Finding a target minimum direct gap among crystals that contain selenium

Using HSEsol in VASP 6.6.1, I calculate the minimum direct gap of 12 crystals that contain selenium one by one until one comes to 1.81 eV, within 0.10 eV. Before these calculations, I relaxed the crystal structures with a different method, PBEsol. The mean atomic mass of each candidate is already known and listed below.

\begin{tabular}{lr}
\hline
candidate & mean atomic mass (u) \\
\hline
Mg6Se5S (P3m1) & 48 \\
Be4SeS3 (P-43m) & 26 \\
SrLi4Se2I2 (P4/mmm) & 59 \\
CdHgTeSe (R3m) & 130 \\
Cd3SeS2 (I-4m2) & 80 \\
NaInSe2 (R-3m) & 74 \\
InCuSe2 (P-4m2) & 84 \\
GaAgSe2 (I-42d) & 84 \\
Cd6TeSeS4 (P3m1) & 84 \\
ZnCdTeSe (Pmm2) & 96 \\
ZnCd3Se4 (P-43m) & 90 \\
Ge4SnTe4Se (R3m) & 100 \\
\hline
\end{tabular}

Among crystals that contain selenium, earlier results show that a higher mean atomic mass mostly comes with a smaller minimum direct gap. So I use the mean atomic mass to decide which candidate to try.

I start with Mg6Se5S. The calculation gives 3.62 eV.

Too high. The next candidate should have a higher mean atomic mass, so I pick ZnCd3Se4 (90 u), which gives 1.61 eV.

Since the value is too low, I move to GaAgSe2, whose mean atomic mass is lower at 84 u. The result is 1.25 eV.

With GaAgSe2 I am further from the target than before, against the rule of thumb. Mean atomic mass is not all that matters here, and I keep searching. Since the value is too low, I move to NaInSe2, whose mean atomic mass is lower at 74 u. The result is 2.09 eV.

The last two results, joined by a straight line, point to a mean atomic mass of about 77 u. I pick Cd3SeS2, the nearest remaining candidate with 80 u, which gives 1.76 eV.

This is the crystal I was after, which ends the search.